Which of the crystals of space group Pmmm that contain sulfur has the density we want?

Among 14 crystals of space group Pmmm that contain sulfur, the aim is one with a density of 7.045 g/cm³, give or take 0.100 g/cm³. The density is calculated with r2SCAN in the unnamed code for one candidate after another. Already on hand for all candidates is the mean atomic mass, given below.

<table>
<tr><th>candidate</th><th>mean atomic mass (u)</th></tr>
<tr><td>Hg3Pb3Te5S</td><td>157.79</td></tr>
<tr><td>Ge4Se3S</td><td>69.94</td></tr>
<tr><td>Pb4Se3S</td><td>137.22</td></tr>
<tr><td>Pb6Te3SeS2</td><td>147.42</td></tr>
<tr><td>Cd3Pb3Te5S</td><td>135.74</td></tr>
<tr><td>MgZnCd2S4</td><td>55.34</td></tr>
<tr><td>Sn4Se3S</td><td>92.98</td></tr>
<tr><td>Zr3HfS8</td><td>59.05</td></tr>
<tr><td>SnPb3Se2S2</td><td>120.30</td></tr>
<tr><td>Cd3Hg3Te5S</td><td>134.09</td></tr>
<tr><td>Cd4Se3S</td><td>89.83</td></tr>
<tr><td>Na3InS2</td><td>41.32</td></tr>
<tr><td>Ge3Pb3Te5S</td><td>125.80</td></tr>
<tr><td>Sn3Pb3Te5S</td><td>137.32</td></tr>
</table>

Among crystals of space group Pmmm that contain sulfur, a higher mean atomic mass has mostly gone together with a higher density in earlier results, and that pattern guides the search.

To begin, MgZnCd2S4 is calculated. Its density is 4.888 g/cm³. To bring the value up, a crystal with a higher mean atomic mass is chosen: Sn4Se3S, at 92.98 u. It gives 5.805 g/cm³. A straight line through the last two results puts the target at a mean atomic mass of about 143.88 u. Of the candidates left, Pb6Te3SeS2 comes nearest (147.42 u), and it gives 7.825 g/cm³. By a linear estimate from the last two results, the target lies near a mean atomic mass of 126.40 u. The closest remaining candidate is Ge3Pb3Te5S, at 125.80 u, which yields 6.950 g/cm³. This crystal fits, and the search ends here.